## GaIn3Te4 (P3m1): locating the biaxial strain in the (0001) plane that yields a chosen minimum direct gap

Using r2SCAN+D3(BJ) in VASP, runs on GaIn3Te4 (P3m1) are made at several values of biaxial strain in the (0001) plane until the minimum direct gap comes to 0.755 eV, within 0.030 eV. Calculations could be carried out only at the following settings: -3, -2, -1 and 0 %.

The initial run at −3 % returned 1.227 eV. Because the first run was made at the extreme setting and its result was too high, the search can proceed in one direction only. The run at −2 % followed and gave 1.001 eV.

A straight line through the last two runs reaches the target at about −0.9 %. The nearest available setting, −1 %, gave 0.771 eV. The result agrees with the target of 0.755 eV within the tolerance, so no further runs are needed. The search took three runs.